# Finding the biaxial strain in the (0001) plane that gives WSiC2 (P6_3mc) a target volume per atom

The goal is the biaxial strain in the (0001) plane that brings the volume per atom of WSiC2 (P6_3mc) to 11.615 Å³, within 0.030 Å³. We calculate with PBE in GPAW 26.7.0. Runs exist only at the following settings: -3, -2, -1 and 0 %.

A first run at 0 % returns 11.790 Å³. So far the result is too high. Because stretching a crystal usually gives it more volume, the next run uses -1 % and obtains 11.614 Å³. The target, 11.615 Å³, is reached within the tolerance, and the search stops.